Which of these 12 crystals of space group C2 has a mean nearest-neighbour distance of 2.43 Å, within 0.04 Å? We calculate the mean nearest-neighbour distance for one candidate at a time, using r2SCAN in VASP. Before we start, the table shows the known mean atomic mass of every candidate.

| candidate | mean atomic mass (u) |
|---|---|
| W2Mo4Si3 | 93 |
| MgCdSi4Sn2O12 | 34 |
| Si2GePbO8 | 39 |
| Cd4IN6Cl | 58 |
| Mg3BeGe4P8 | 39 |
| GaInCu2W4O16 | 54 |
| HfSi2GeO8 | 36 |
| Cu4SiSn3P8 | 55 |
| AgAuSn3 | 132 |
| Ti3TaSi4Ge4 | 61 |
| Y2Sc4AlIn3N10 | 43 |
| MgZn2CdO4 | 41 |

For crystals of space group C2, a higher mean atomic mass mostly goes with a larger mean nearest-neighbour distance, as earlier results show. That helps us decide which candidate to try.

1. We begin with AgAuSn3, and the result is 2.83 Å.
2. To bring the value down, we go to a crystal with a lower mean atomic mass: W2Mo4Si3, at 93 u. This gives 2.42 Å.

That is the crystal we wanted. The search ends here.